# Pt5Mo (Cm): the biaxial strain in the (001) plane that gives a chosen density

Search over biaxial strain in the (001) plane for Pt5Mo (Cm). Target density: 19.83 g/cm³ within 0.02 g/cm³. Each run is an LDA calculation in GPAW 26.7.0. The choice is limited to 0, +1, +2 and +3 %. Runs at other settings are not possible.

At 0 %, the first calculation gives 20.16 g/cm³. Current value: too high. Since stretching a crystal usually lowers its density, the search moves toward +2 %. The run at +2 % gives 19.84 g/cm³. The target was 19.83 g/cm³. This result is within the tolerance. No further runs are needed.